**A screen of crystals with the wurtzite structure for a target bulk modulus**

Among 8 crystals with the wurtzite structure, we look for one with a bulk modulus of 60.5 GPa, within 1.0 GPa, calculating the bulk modulus with Stillinger-Weber in LAMMPS 22 Jul 2025 for one candidate at a time.

The following table collects the mean nearest-neighbour distance for each candidate, as obtained in earlier calculations.

| candidate | mean nearest-neighbour distance (Å) |
|---|---|
| CdSe | 2.620 |
| ZnS | 2.341 |
| HgTe | 2.797 |
| ZnSe | 2.455 |
| GaN | 1.954 |
| ZnTe | 2.642 |
| HgSe | 2.634 |
| HgS | 2.537 |

For crystals with the wurtzite structure, earlier results indicate that the bulk modulus is mostly lower where the mean nearest-neighbour distance is larger. We rely on this when choosing candidates.

The first candidate is ZnTe, with a bulk modulus of 51.3 GPa. The value lies below the target, so we move to CdSe, whose smaller mean nearest-neighbour distance of 2.620 Å should help. It gives 53.5 GPa. Being below the target, this calls for a candidate with a smaller mean nearest-neighbour distance. HgS, at 2.537 Å, gives 68.6 GPa. In short, the search comes up empty. Judging by the results so far and the rule we followed, the wanted crystal should have a mean nearest-neighbour distance between 2.537 Å and 2.620 Å, but the candidates not yet computed all lie outside this range. The closest value we obtained was 53.5 GPa, for CdSe.